It was to be found which of 14 crystals of space group P-3m1 reaches a formation energy of -2.287 eV/atom, within 0.100 eV/atom. For this, the candidates were calculated one at a time with PBE, using VASP. From earlier calculations, the following values of mean nearest-neighbour distance are available for the candidates:

\begin{tabular}{lr}
\hline
candidate & mean nearest-neighbour distance (Å) \\
\hline
MnNiAs2 & 2.4526 \\
Ba3ZrNb2O9 & 2.2377 \\
Zr2HfGe3O9 & 2.0848 \\
Ni3PtSi2 & 2.3938 \\
AlInCu2S4 & 2.2427 \\
Al2FeF9 & 1.8334 \\
Cs3Bi2Br9 & 3.0962 \\
Cs4NbBiCl12 & 2.7616 \\
LaYSc2O6 & 2.1290 \\
Ti8Al2C3N3 & 2.1931 \\
Rb2PtGe2 & 2.7929 \\
In2AuSn & 2.9355 \\
Fe3Co2Pt & 2.4707 \\
Co2NiCu3 & 2.4962 \\
\hline
\end{tabular}

For crystals of space group P-3m1, a larger mean nearest-neighbour distance has been found in earlier results to go mostly with a higher formation energy. The choice was guided by this.

First, Ni3PtSi2 was calculated, with a result of -0.508 eV/atom. To bring the result down, Al2FeF9 was taken next, as its mean nearest-neighbour distance of 1.8334 Å is smaller. It gave -3.062 eV/atom. From a straight line through the last two results, a mean nearest-neighbour distance of about 2.0035 Å would be needed. Zr2HfGe3O9, with 2.0848 Å, is the closest of those left and gave -2.232 eV/atom. This agrees with the target of -2.287 eV/atom within the tolerance, and the search was concluded with this crystal. In total, three runs were made.